### Determination of the biaxial strain in the (0001) plane at which MgZnO2 (R3m) attains a specified c-axis lattice thermal conductivity at 300 K

The aim is a c-axis lattice thermal conductivity at 300 K of 33.32 W/(m K) (tolerance 0.40 W/(m K)) for MgZnO2 (R3m), to be reached by adjusting the biaxial strain in the (0001) plane. All runs are carried out with UPET at the PET-MAD-S 1.6 level. Runs are limited to the following settings: -2, -1, 0, +1 and +2 %.

At 0 %, a value of 31.89 W/(m K) is obtained. Too low a value is obtained, and with one run alone the direction cannot be judged. A second run at −2 % gives 34.47 W/(m K). The last two runs, joined by a straight line, put the target at roughly −1.1 %. The run is made at −1 %, the nearest available setting, and gives 33.58 W/(m K). The run at −1 % gives 33.58 W/(m K), which satisfies the target. In all, three runs were required.